Aim: find the biaxial strain in the (001) plane at which MnN (I-4m2) has an in-plane stress of 2.65 GPa (tolerance 0.40 GPa). Method: PET-OMat-S, run in UPET 0.3.1. Calculations are limited to the settings -1.5, -0.75, +0.75 and +1.5 %.

Began at +1.5 % and got 3.39 GPa. +0.75 % next, because the value is too high and more stretching needs more tensile stress. Result: 1.55 GPa. Search ended without a match. The target (2.65 GPa) falls between the results for +0.75 % and +1.5 %, which are adjacent settings, yet both are outside tolerance. +1.5 % comes nearest with 3.39 GPa. Linear interpolation puts the target at roughly +1.20 %.